The question is which biaxial strain in its plane gives ZrSeS (single layer) a band gap of 1.53 eV, allowing a deviation of 0.03 eV. I answer it with GPAW, at the HSE06@PBE level. The structures used here had been relaxed beforehand with r2SCAN, not with the method of the calculations themselves. I can only run calculations at the following settings: -1.5, 0, +1.5 and +3 %.

I start at 0 % and obtain 1.72 eV. That is too high, and one run does not show which way to go, so I make a second run at +3 %. It gives 2.10 eV.

Drawing a straight line through the two latest results, I expect the target at roughly -1.5 %. The nearest setting I can use is -1.5 %. It gives 1.51 eV. This result lies close enough to 1.53 eV, and the search ends after three runs.